For ZrHfTiGeO8 (I-4), the biaxial strain in the (001) plane giving a density of 6.63 g/cm³, within 0.01 g/cm³, is located through PET-OMAD-S calculations in UPET 0.3.1. Runs are possible only at 0, +1, +2 and +3 %.

At 0 %, the result is 6.88 g/cm³.
The value is too high. Since stretching a crystal usually lowers its density, the next run uses +2 %, which gives 6.72 g/cm³.
From a straight line through the last two points, the target lies near +3.1 %. At +3 %, the nearest setting, the result is 6.64 g/cm³.
The result lies within the tolerance, and no further runs are needed.